Which of the 9 single layers reaches an effective hole mass of 7.5 mₑ, within 0.3 mₑ? To answer this, PBEsol calculations in GPAW with local orbitals are run for one candidate at a time. Listed below is the band gap of every candidate, as obtained in earlier calculations.

| candidate | band gap (eV) |
|---|---|
| W2MoSe6 | 1.603 |
| Bi5SbSe9 | 0.694 |
| In5SbSe9 | 0.427 |
| MgSn3O4 | 2.585 |
| Ga5SbSe9 | 1.123 |
| GeS | 1.310 |
| Sn2TeSe | 0.538 |
| Sn3Se2S4 | 0.985 |
| MgZnSn6O8 | 2.596 |

In earlier results for single layers, the effective hole mass is mostly larger where the band gap is larger. This is used to choose the next candidate. For Sn2TeSe, the first candidate, the effective hole mass comes out as 0.1 mₑ. Since the result is below the target, the next candidate has a larger band gap. The choice is MgZnSn6O8 (2.596 eV), which gives 7.6 mₑ. After two runs, MgZnSn6O8 reaches 7.6 mₑ and so meets the target of 7.5 mₑ.